Cu2ZnSnSe4 (I-4): setting the volume per atom by biaxial strain in the (001) plane

Using SIESTA with PBEsol, runs for Cu2ZnSnSe4 (I-4) at different values of biaxial strain in the (001) plane are made until the volume per atom comes within 0.020 Å³ of 22.873 Å³. We can run at -1, 0, +1 and +2 %, with nothing in between.

Starting point +2 % yields 23.274 Å³. Result too high at this point. It is known that stretching a crystal usually gives it more volume. Following that, 0 % was tried and gave 23.015 Å³. Drawing a straight line through the two latest results puts the target at about −1.1 %, so −1 % is used as the nearest available setting. Result: 22.872 Å³. Close enough to 22.873 Å³. Done after three runs.

Below is the full list of runs, kept in the order in which they were done.

| strain (%) | volume per atom (Å³) |
|---|---|
| 2 | 23.274 |
| 0 | 23.015 |
| −1 | 22.872 |